Which of 8 crystals of the CsCl type has a maximum zone-centre phonon frequency without LO shift of 234.1 cm⁻¹, within 6.0 cm⁻¹? The maximum zone-centre phonon frequency without LO shift is calculated with PBEsol in Quantum ESPRESSO, one candidate at a time.

The bulk modulus of every candidate is known from previous calculations. Here they are.

| candidate | bulk modulus (GPa) |
|---|---|
| CaHg | 42.47 |
| ScNi | 120.60 |
| SrHg | 33.33 |
| TlHg | 37.75 |
| BaHg | 28.84 |
| MgHg | 56.10 |
| LaHg | 58.72 |
| VCr | 238.34 |

Earlier results for crystals of the CsCl type show a pattern. Those with a higher bulk modulus mostly have a higher maximum zone-centre phonon frequency without LO shift. That helps steer the search. We start with TlHg. The calculation gives 63.3 cm⁻¹. This is below the target. A candidate with a higher bulk modulus should help, and VCr has one, at 238.34 GPa. Its result is 323.9 cm⁻¹. This is above the target. A candidate with a lower bulk modulus should help, and ScNi has one, at 120.60 GPa. Its result is 199.1 cm⁻¹. What the search needed was a crystal with a bulk modulus between 120.60 GPa and 238.34 GPa. Both the results so far and the rule guiding the search point to that range. Among the candidates not yet tried, none lies inside it. ScNi came nearest, with 199.1 cm⁻¹.